For Si3Ge (Fmm2), the longitudinal speed of sound depends on the strain along [100] under uniaxial stress. The search seeks a longitudinal speed of sound of 6.665 km/s, within 0.010 km/s. The calculations use Quantum ESPRESSO 7.5 with PBEsol. Calculations are available only at -1, 0, +1 and +2 %.

The search starts at -1 %. This gives 6.796 km/s. A result that is too high at an extreme setting leaves settings on one side only. The search therefore continued with +1 %. This run gave 6.666 km/s. The result lies within the tolerance. No further runs were needed.